The task: find the thickness of a film with (110) faces at which CsRbPtCl6 (F-43m) has an electron affinity of 4.576 eV, give or take 0.010 eV. Calculations with HSE06@PBE, run in GPAW, will answer it. The structures used here were relaxed beforehand with a different method, PBE. In this tutorial, the only settings we can run are 3.7, 7.4, 11 and 14.7 Å.

Our first try is at 14.7 Å, and it gives 4.603 eV. At this point the search has one direction open: the first run used an end setting and its value was too high. So 11 Å is next, and it gives 4.574 eV. That is within the tolerance of the target, so the search is finished.